Which of 11 crystals that contain aluminium has a band gap of 2.98 eV, within 0.20 eV? The band gap is calculated with SCAN in VASP 6.6.1, one candidate at a time. PBE was used beforehand to relax the crystal structures.

Each candidate's mean atomic mass is known beforehand and shown in the table below.

```
candidate	structure	mean atomic mass (u)
AlIn2Sb2P	C2/m	88.5
NbAl3Cu3Mo	Pm	57.6
CsAlO2	Fd-3m	48.0
AlGaIn2O6	R3	42.2
Al8CoCuPtRh	Cmmm	53.0
GaAlN2	P3m1	31.2
Al4Ga3InN8	P-4	34.0
AlAgSe2	I-42d	73.2
LaAlO3	cubic perovskite	42.8
AlNi12Si2Ge	I4/mmm	53.8
Al2SbP	R3m	51.7
```

In earlier results for crystals that contain aluminium, crystals with a higher mean atomic mass mostly show a smaller band gap, and the candidates are chosen accordingly.

1. First, AlGaIn2O6 is calculated, giving 2.38 eV.
2. Since the result is too low, Al4Ga3InN8 is chosen for its lower mean atomic mass (34.0 u). It gives 2.70 eV.
3. GaAlN2 follows, as its mean atomic mass of 31.2 u is lower and the last result was too low. The result is 2.98 eV.

This matches the target of 2.98 eV within the tolerance, and after three runs the crystal sought has been found.